At which strain along [100] under uniaxial stress does the uniaxial stress of SnF2 (P2_12_12_1) come to -0.11 GPa, within 0.02 GPa? Runs with rev-vdW-DF2 in VASP were made to find out. Only the settings -2, -1, +1 and +2 % were available for the runs.

The search began at +1 %, which gave 0.10 GPa.
The result up to this point was too high, and more stretching needs more tensile stress. The search therefore went on with -2 %, which gave -0.24 GPa.
The last two runs, joined by a straight line, met the target near -0.9 %. The next run used -1 %, as near as was available, and gave -0.11 GPa.
This was within the tolerance, and the search ended after three runs.